## Searching crystals that contain manganese for a given mean nearest-neighbour distance

Question: which of 10 crystals that contain manganese has a mean nearest-neighbour distance of 2.45 Å, within 0.03 Å? Mean nearest-neighbour distance was calculated one candidate at a time with PBE in the unnamed code.

Candidates with their known mean atomic mass:

| candidate | mean atomic mass (u) |
|---|---|
| Mn5Pt2Re (P4/mmm) | 106.38 |
| MnFe6Co (P4/mmm) | 56.12 |
| Li4MnCo3O8 (R-3m) | 24.22 |
| MnCdTe2 (I-42d) | 105.64 |
| Li4MnCo3O8 (C2/m) | 24.22 |
| MnRu3O8 (C2/m) | 40.51 |
| Nb5Mn5Si6 (P31m) | 56.73 |
| Ca4Sc2Mn2O11 (P4/mmm) | 28.22 |
| Cs2MnS2 (Ibam) | 76.98 |
| Mn2PF (Cm) | 39.96 |

The choice is guided by earlier results for crystals that contain manganese, where a higher mean atomic mass mostly came with a larger mean nearest-neighbour distance. First candidate: Mn5Pt2Re, with a mean nearest-neighbour distance of 2.63 Å. The result is too high. Cs2MnS2, whose mean atomic mass is 76.98 u and so lower, gives 2.90 Å. Cs2MnS2 breaks the expected trend, which shows that mean atomic mass does not account for everything. Since the value is too high, a lower mean atomic mass is needed. Mn2PF, with 39.96 u, gives 2.15 Å. Fitting a line through the last two results gives a mean atomic mass of roughly 54.77 u. Of the remaining crystals, MnFe6Co comes closest with 56.12 u, and gives 2.45 Å. That is close enough to 2.45 Å to be within the tolerance, so this crystal is the one sought.